Using PET-OMAD-S in UPET, I searched for the pressure that gives NiSi2 (fluorite) a minimum optical phonon frequency of 316.2 cm⁻¹, within 2.0 cm⁻¹. I could only run the calculations at 0, 2, 4, 6 and 8 GPa.

The first run, at 0 GPa, gives 312.6 cm⁻¹.

The first run uses the setting at one end of the range and gives a value that is too low. Only settings on one side remain, so 2 GPa comes next. It gives 322.0 cm⁻¹.

Between 0 GPa and 2 GPa there is no further setting to try, and the target of 316.2 cm⁻¹ lies between their results. Neither result is within the tolerance, so I report the closer one, 0 GPa, with 312.6 cm⁻¹. Linear interpolation suggests the target would be reached at about 0.8 GPa.